Which of these 13 crystals that contain indium has a density of 5.30 g/cm³, within 0.10 g/cm³? I answered this with LDA calculations in CP2K, one candidate after another. For each candidate the table gives the known mean atomic mass.

| candidate | mean atomic mass (u) |
|---|---|
| GaIn2AsP2 (P3m1) | 73 |
| AlInO3 (R32) | 38 |
| InAgSe2 (P3m1) | 95 |
| In6SbAsP4 (C222) | 84 |
| ScAl6Ga4InN12 (P1) | 32 |
| InSb (Immm) | 118 |
| InSb (zinc blende) | 118 |
| AlIn3P4 (Pmmm) | 62 |
| InBAs2 (R3m) | 69 |
| Al2GaIn3P6 (P3m1) | 54 |
| In2BP3 (P3m1) | 56 |
| In2Sb2Te3S3 (Cm) | 95 |
| In4Ag (P-6m2) | 113 |

Among crystals that contain indium, a higher mean atomic mass has mostly gone with a higher density in earlier results, so I let that guide which candidate to try.

For GaIn2AsP2, the first candidate, I get 5.03 g/cm³. Too low, so I move to a higher mean atomic mass and pick In6SbAsP4 (84 u). The result is 5.23 g/cm³. This is the crystal I was looking for.